The task in this entry is to find the strain along [100] under uniaxial stress at which the transverse strain of Cu3SbS4 (I-42m) comes to 0.73 %, with a tolerance of 0.08 %. I use r2SCAN in the unnamed plane-wave code. Calculations can be done at -2, -1, +1 and +2 % and at no other settings.

Beginning with +1 %, I get -0.39 %.
So far the result is too low. It is known that a crystal that is stretched in one direction usually shrinks across it. This points me to -2 %, and that run gives 0.78 %.
This is within the tolerance, so I stop here.
The runs, interpolated, place the exact value 0.73 % near -1.87 %.